### Searching among crystals that contain tungsten for a target formation energy

The question in this section is which of 9 crystals that contain tungsten has a formation energy of −0.128 eV/atom, to within 0.020 eV/atom. The formation energy was calculated one candidate at a time with PET-OMAD-S in UPET. For each of the candidates, the volume per atom is known from previous calculations. These values are given below.

\begin{tabular}{lrr}
\hline
candidate & structure & volume per atom (Å³) \\
\hline
PdWGe & P4/nmm & 15.71 \\
TaWC2 & R-3m & 10.59 \\
TaWMo & I4mm & 16.14 \\
TiTaAlW & F-43m & 15.99 \\
TiTaW2Mo4 & P4/mmm & 15.60 \\
WMo2Si6 & C222 & 13.25 \\
TiTaW2 & P4/mmm & 16.05 \\
WMoAs2P2 & Cm & 15.62 \\
Hf2W5N7 & C2/m & 10.48 \\
\hline
\end{tabular}

In earlier results for crystals that contain tungsten, the volume per atom and the formation energy mostly rise together, with a larger volume per atom going with a higher formation energy, and this guided the choice.

The calculation for WMo2Si6, the first candidate, gives −0.516 eV/atom. The value is below the target, so the next candidate has a larger volume per atom. This is TaWMo (16.14 Å³), which gives −0.123 eV/atom. Since this is within the tolerance, the search ended here with the crystal that was being looked for, having needed two runs.